The target for Rh (fcc) is a Fermi velocity of 6.317 ×10⁵ m/s, within 0.010 ×10⁵ m/s. The setting to find is the pressure, and PBEsol calculations in ABINIT are used for it. Calculations can be done at 0, 2, 4, 6 and 8 GPa and at no other setting.

The first run, at 0 GPa, gives 6.222 ×10⁵ m/s.

Too low on the first run, at the edge of the range. Only one direction is left to search. With 2 GPa, the result is 6.283 ×10⁵ m/s.

A straight line through the last two runs reaches the target at about 3.1 GPa. The nearest available setting is 4 GPa, which gives 6.336 ×10⁵ m/s.

The search ends without a match. The target of 6.317 ×10⁵ m/s falls between the results for 2 GPa and 4 GPa, two neighbouring settings, and neither result is close enough. 4 GPa comes nearest with 6.336 ×10⁵ m/s. Interpolating linearly puts the target at about 3.3 GPa.